# Finding the thickness of a film with (110) faces that gives BC2N (P222_1) a chosen surface energy

For BC2N (P222_1), we look for the thickness of a film with (110) faces at which the surface energy equals 2.21 J/m² within 0.03 J/m². Each run uses MACE-MPA-0 in MACE. Our calculations admit no settings other than 5.1, 7.7, 10.2 and 12.8 Å.

We begin at 5.1 Å and obtain 1.41 J/m². With the first run at the outermost setting and its value too low, all remaining settings lie on a single side. The calculation therefore continues with 10.2 Å, which yields 2.12 J/m².

Still short of the target after a step in the right direction, we go on to 12.8 Å and obtain 2.20 J/m². This meets the target 2.21 J/m² within the tolerance and ends the search after three runs.